Among 16 crystals that contain tantalum, we look for one with a transverse speed of sound of 2.0 km/s, within 0.1 km/s, calculating each candidate separately with MACE-MPA-0 in MACE 0.3.16. For each candidate, the volume per atom is already available from earlier calculations.

| candidate | volume per atom (Å³) |
|---|---|
| Ta5V5N12 (P321) | 10.25 |
| TiTaCu2Ag (I4mm) | 15.32 |
| NaLiTa2O6 (R32) | 11.63 |
| TaVC2 (P4/mmm) | 10.20 |
| BaSr2Ta3O9 (P4/mmm) | 13.63 |
| HfTaVSi6 (P2) | 14.49 |
| TaRh3 (Cu3Au type) | 14.87 |
| TaNbVC3 (I4mm) | 10.70 |
| Hf3Ta3Al2C4 (P3m1) | 14.18 |
| HfTa3C4 (C2/m) | 11.43 |
| Ti3Ta3Al2C4 (P3m1) | 12.80 |
| NaScTa2O6 (Fm-3m) | 12.64 |
| Ta4Al3C6 (P6_3/mmc) | 11.24 |
| Ta2ZnCdO7 (Imma) | 12.90 |
| TaNbIn2O8 (P2) | 12.59 |
| HfTaB2 (P4/mmm) | 13.16 |

Within crystals that contain tantalum, those with a larger volume per atom have mostly shown a lower transverse speed of sound in earlier results, and this guides the search. We start with TaNbVC3, which gives 4.5 km/s. Too high. A larger volume per atom should help, so TiTaCu2Ag (15.32 Å³) comes next and yields 2.0 km/s. That matches the target of 2.0 km/s, so this is the crystal that was sought.